**Finding the biaxial strain in the (100) plane that gives LiSb2 (Cmcm) the wanted volume per atom**

This search looks for the biaxial strain in the (100) plane that gives LiSb2 (Cmcm) a volume per atom of 24.92 Å³, within 0.03 Å³. All runs use PET-OMat-S in UPET 0.3.1. Only a fixed set of settings is available for runs, namely -0.75, 0, +0.75 and +1.5 %.

We start at 0 % and get 24.70 Å³. The value so far is too low. Since stretching a crystal usually gives it more volume, the next setting to try is +0.75 %, and it gives 24.93 Å³. With 24.93 Å³ at +0.75 %, we are within range of 24.92 Å³. The search needed two runs. Interpolated between the runs, exactly 24.92 Å³ falls at about +0.717 %.